## Search over biaxial strain in the (001) plane for a target band gap of Al4AsP3 (Amm2)

The aim was to find the biaxial strain in the (001) plane at which the band gap of Al4AsP3 (Amm2) reached 1.013 eV, within 0.020 eV. This was determined by calculations with PW91 in ABINIT. No settings other than -3.6, -2.4, -1.2 and 0 % could be used for the runs.

Starting at -1.2 %, the calculation gave a value of 1.268 eV.

This was higher than the target. A single result did not show in which direction to move, so the calculation was repeated at -2.4 %, which gave 1.148 eV.

A linear estimate put the target at approximately -3.7 %. The closest setting that could be used was -3.6 %, where the result was 1.020 eV.

This value satisfied the tolerance set for the target, and the search finished after three runs in total.

The table below lists each of these runs in the order in which it was performed.

```
strain (%)  band gap (eV)
-1.2                1.268
-2.4                1.148
-3.6                1.020
```